The task is set for Ge (Cmcm). At which share of Ge replaced by Si does its mean nearest-neighbour distance come to 2.4890 Å, within 0.0060 Å? Calculations with PBE in GPAW are used to answer this. The runs are limited to 0, 25, 50, 87.5 and 100 %.

A first run at 25 % gives 2.4316 Å. Too low a value is obtained. One run does not show the direction. A second run is therefore made at 87.5 %, with 2.3721 Å.

That step led away from the target. The next run is made at 0 %, giving 2.4930 Å. The target of 2.4890 Å is therefore reached within the tolerance. The search stops here.